Which of 11 crystals of space group P-4m2 has a lattice parameter a of 3.63 Å, within 0.04 Å? I calculated the lattice parameter a with BEEF-vdW in VASP 6.6.1, one candidate at a time.

I started from the known mean atomic mass of each candidate:

```
candidate   mean atomic mass (u)
AlGaIn2As4                 78.25
Pt2WMo5                   131.72
TlCuS2                     83.01
CuInS2                     60.62
TiPt2Mo5                  114.72
GaInAs2                    83.60
AlGaIn2P4                  56.28
ZrSnO4                     45.66
NbPt2Mo5                  120.35
AlGaIn2Sb4                101.67
TaPt2Mo5                  131.36
```

Earlier results for crystals of space group P-4m2 show that those with a higher mean atomic mass mostly have a larger lattice parameter a, and I used this to guide my choice.

The search opens with AlGaIn2Sb4, whose lattice parameter a turns out to be 4.58 Å.

The result is above the target, so I picked ZrSnO4, whose mean atomic mass is lower at 45.66 u. It gives 3.62 Å.

At 3.62 Å, ZrSnO4 hits the target. I needed two runs to get there.